Tuning the density of InCuSe2 (I-42d) by biaxial strain in the (001) plane

The density of InCuSe2 (I-42d) is to reach 5.416 g/cm³, within 0.006 g/cm³, by a suitable choice of biaxial strain in the (001) plane. Calculations with PBE in GPAW find it. Runs are possible only at -1, 0, +1 and +2 %.

We begin at +1 % and obtain 5.453 g/cm³. The value is too high. We know that stretching a crystal usually lowers its density, so +2 % is the setting to try, and it yields 5.416 g/cm³. This lies within the tolerance, so the search ends after two runs.